To find the strain along [0001] under uniaxial stress at which Zr5Al2C3 (R-3m) has a volume per atom of 15.98 Å³ (within 0.01 Å³), I did a series of PET-OMAD-S runs with UPET 0.3.1. I should mention that I'm limited to -2.4, -1.6, -0.8 and 0 %, and runs at any other setting aren't possible.

At 0 %, the starting point, the result was 16.13 Å³. Because stretching a crystal usually gives it more volume, a value that is too high tells you which side of the range to search. I therefore went to -0.8 % and got 16.06 Å³. A straight line through the last two runs reaches the target at about -1.71 %. The nearest available setting is -1.6 %, which gave 15.98 Å³. So -1.6 % does the job, giving 15.98 Å³ against the target of 15.98 Å³, and it took three runs.